### Adjusting biaxial strain in the (0001) plane to set the density of SiC (R3m)

The question is at which biaxial strain in the (0001) plane the density of SiC (R3m) equals 3.08 g/cm³, to within 0.01 g/cm³. It is answered by PET-OMat-S calculations carried out in UPET 0.3.1. Runs are available only at the following settings: -1.6, -0.8, 0, +0.8 and +1.6 %.

Run 1, at 0 %: 3.18 g/cm³. As stretching a crystal usually lowers its density, a value that is too high indicates on which side to continue. The next run uses +0.8 % and yields 3.13 g/cm³. A straight line through the two most recent results crosses the target at approximately +1.60 %. Calculated at +1.6 %: 3.08 g/cm³. The result agrees with the target of 3.08 g/cm³ within the tolerance. The search is complete after three runs.